At which share of Ge replaced by Sn does the density of SiGe (Pmma) come to 3.89 g/cm³, within 0.04 g/cm³? This question is addressed by PET-OMat-S calculations performed with UPET. No settings other than 0, 25, 50, 75 and 100 % were included in the calculations.

An initial run at 50 % yields 4.16 g/cm³.

As the result lies above the target and the direction of change is not yet known, a second calculation is carried out at 25 %. It gives 4.01 g/cm³.

The last two runs, joined by a straight line, indicate a setting of about 5 %. The nearest available choice is 0 %, returning 3.81 g/cm³.

The target of 3.89 g/cm³ lies between the results for the adjacent settings 0 % and 25 %, yet neither falls within the tolerance. The closer of the two is 0 %, at 3.81 g/cm³, and linear interpolation places the target at approximately 10 %.